Searching among crystals with the wurtzite structure for a given volume per atom

Among 10 crystals with the wurtzite structure, which one has a volume per atom equal to 9.9 Å³, to within 0.7 Å³? We answer this by calculating the volume per atom of candidates in turn, using RPBE+D4 in VASP. The known mean atomic masses of the candidates are these.

| candidate | mean atomic mass (u) |
|---|---|
| CdSe | 95.69 |
| BN | 12.41 |
| ZnS | 48.72 |
| AlN | 20.49 |
| CdS | 72.23 |
| GaAs | 72.32 |
| ZnO | 40.69 |
| InAs | 94.87 |
| GaP | 50.35 |
| SiC | 20.05 |

Earlier results for crystals with the wurtzite structure show that those with a higher mean atomic mass mostly have a larger volume per atom. We use this to guide the choice.

1. The search opens with GaP, which gives 19.6 Å³.
2. To bring the value down, we move to BN, whose mean atomic mass of 12.41 u is lower. Its result is 5.8 Å³.
3. A linear estimate from the last two results points to a mean atomic mass of roughly 23.68 u. Among those not yet tried, AlN lies nearest with 20.49 u, and we obtain 10.2 Å³.

So this is the crystal we were seeking, and no further candidates need be examined.